### The volume per atom of crystals that contain oxygen and a search for a target value

Here the question is which of 15 crystals that contain oxygen has a volume per atom of 14.034 Å³, within 0.300 Å³. To answer it, I calculate the volume per atom with PBE in the unnamed plane-wave code, one crystal at a time.

As a guide, here is the known mean atomic mass of each candidate.

| candidate | structure | mean atomic mass (u) |
|---|---|---|
| Sc2B2S5O | C2 | 28.8 |
| La2ScAl3O9 | P-3m1 | 36.5 |
| CsNdO2 | I4_1/amd | 77.3 |
| NaCa2Nb3O10 | P4/mmm | 33.9 |
| NaLiAg2O2 | C2/c | 46.3 |
| K2IrMoO6 | P4/mmm | 46.2 |
| CdFeO2 | I4_122 | 50.1 |
| Zr3GeO8 | I4/mmm | 39.5 |
| SrZr2PbO6 | Pmm2 | 57.3 |
| Na2TiMoO6 | P4/mmm | 28.6 |
| ZrHfPb2O6 | P4/mmm | 78.0 |
| Sr2TiPbO6 | P4/mmm | 52.6 |
| ZnCd3O4 | Pm-3m | 58.3 |
| Mg3Zn2O5 | Immm | 28.4 |
| FeAgO2 | Cmcm | 48.9 |

Earlier results on crystals that contain oxygen link a higher mean atomic mass to a larger volume per atom in most cases, and I rely on that when picking candidates.

1. My first calculation is for FeAgO2, and it gives 12.668 Å³.
2. That is too low, so I turn to a crystal with a higher mean atomic mass: SrZr2PbO6, whose mean atomic mass is 57.3 u. It gives 14.818 Å³.
3. If I draw a straight line through the last two results, the target falls at a mean atomic mass of about 54.2 u. The closest remaining candidate is Sr2TiPbO6, at 52.6 u, and it yields 13.953 Å³.

With this crystal I have found the one with 14.034 Å³, after three runs in all.